This part looks for the pressure that gives TiAl3 (I4/mmm) a c-axis product of resistivity and mean free path of 15.15 ×10⁻¹⁶ Ω m², within 0.04 ×10⁻¹⁶ Ω m². All runs use PBEsol in the unnamed code. The settings we can compute are limited to 0, 3, 6 and 9 GPa.

We start at 9 GPa, which gives 14.32 ×10⁻¹⁶ Ω m². A first run at the outermost setting gave a value that was too low. The only way to go from there is toward the other end, so we tried 6 GPa next and got 14.56 ×10⁻¹⁶ Ω m². Following a straight line through the last two runs, the target falls at about -1.4 GPa. So the next run is at 0 GPa, the nearest available setting, giving 15.17 ×10⁻¹⁶ Ω m². The run at 0 GPa gives 15.17 ×10⁻¹⁶ Ω m², which meets the target. The search took three runs.